The biaxial strain in the (010) plane required for a chosen minimum direct gap in Sc2AlGaO6 (Cm)

We wish to determine the biaxial strain in the (010) plane for which Sc2AlGaO6 (Cm) has a minimum direct gap of 2.83 eV, allowing a tolerance of 0.02 eV. Each trial is a calculation with optB88-vdW, carried out in SIESTA. All structures entered the calculations in the form obtained from an earlier relaxation with PBE. Only the settings -2.4, -1.2, 0, +1.2 and +2.4 % may be used for runs. Intermediate values are not accessible.

At 0 %, the initial run gives 2.76 eV. This is too low. With a single run the direction is not yet known, so a second run is made at +2.4 %. It gives 2.58 eV. A straight line through the last two runs reaches the target at about -0.9 %. The nearest available setting is -1.2 %, which gives 2.84 eV. This lies within the tolerance of the target, and the search ends here after three runs.